# Finding the share of In replaced by Ga that gives In4Te2SeS (single layer) a chosen lattice parameter b

The task: find the share of In replaced by Ga at which In4Te2SeS (single layer) has a lattice parameter b of 6.981 Å, to within 0.020 Å. We compute with PET-OMAD-S in UPET 0.3.1. Only 0, 25, 50, 75 and 100 % are available as settings for the runs.

A first run at 75 % returns 6.776 Å. That is too low, and one run does not show which way to go, so we try 25 %. It gives 6.987 Å. We accept this result, since it falls within the tolerance around the target 6.981 Å. The search ends after two runs. An interpolation between the runs gives about 26.4 % for exactly 6.981 Å.